Looking through crystals of two elements for a target density

This search goes through 11 crystals of two elements, calculating one density at a time with SevenNet-0 in SevenNet 0.13.0, until one comes within 0.400 g/cm³ of 19.749 g/cm³. The following table shows the known mean atomic mass of each candidate.

| candidate | structure | mean atomic mass (u) |
|---|---|---|
| NiCu | CsCl type | 61.1 |
| AuPt3 | Cu3Au type | 195.6 |
| Ni4Re | I4/m | 84.2 |
| Fe2N | P-31m | 41.9 |
| MgF2 | Pa-3 | 20.8 |
| Hf3O8 | Cmmm | 60.3 |
| Zn3P2 | P4_2/nmc | 51.6 |
| InSn | CsCl type | 116.8 |
| MnNi | P4/mmm | 56.8 |
| ScAl3 | Cu3Au type | 31.5 |
| HfPd | CsCl type | 142.5 |

Earlier results for crystals of two elements show that those with a higher mean atomic mass mostly have a higher density. We use this to guide the choice of the next candidate.

For Fe2N, the first candidate, the calculated density is 7.412 g/cm³. That is too low. Moving to a higher mean atomic mass, we take HfPd, whose mean atomic mass is 142.5 u. Its result is 12.806 g/cm³. The value lies below the target. We therefore choose a crystal with a higher mean atomic mass, namely AuPt3 (195.6 u), which gives 19.974 g/cm³. That is close enough to 19.749 g/cm³, and the search among the crystals is complete.